We set out to find which biaxial strain in the (0001) plane gives AlGaSbAs (R3m) a volume per atom of 27.04 Å³, within 0.05 Å³, by calculating with PET-OMat-S in UPET 0.3.1. Only certain settings are open to the calculations here, namely -0.8, 0, +0.8 and +1.6 %.

Starting at -0.8 %, we obtain 26.73 Å³.

Because stretching a crystal usually gives it more volume, a value that is too low points towards 0 %. Running that setting yields 27.06 Å³.

This falls within the tolerance of the target, and the search ends after two runs.